**Locating the biaxial strain in the (001) plane at which KTiCuN2 (P-4m2) attains a prescribed maximum zone-centre phonon frequency without LO shift**

For KTiCuN2 (P-4m2), the aim is to find the biaxial strain in the (001) plane at which the maximum zone-centre phonon frequency without LO shift comes to 544.3 cm⁻¹ within 1.0 cm⁻¹. Calculations with PBEsol, carried out in GPAW 26.7.0, settle the matter. It should be kept in mind that the available settings are restricted to -0.5, 0, +0.5 and +1 %, and no calculation can be performed between or beyond them.

The first run, at −0.5 %, gives 548.0 cm⁻¹. The search began at an end of the available settings, where the result proved too high. With every remaining option on the opposite side, the natural next step was 0 %, and it produced 542.1 cm⁻¹. No available setting gives a result within the tolerance. The target 544.3 cm⁻¹ falls between the results for the neighbouring settings −0.5 % and 0 %, yet both remain too far from it. Of these, 0 % comes closest, at 542.1 cm⁻¹. Interpolating linearly between them, the target would be reached near −0.19 %.